At which pressure does the lattice parameter c of CoNi3Si8 (Pmmm) come to 7.546 Å, within 0.010 Å? I used PET-OMat-S calculations in UPET to find out. My runs can be set up at 0, 5, 10 and 15 GPa and nowhere else.

I started at 0 GPa, which gives 7.625 Å.

So far the value is too high. Since pressure usually shortens the lattice parameters, I moved to 5 GPa, which gives 7.543 Å. With this result the search is finished, after two runs in total.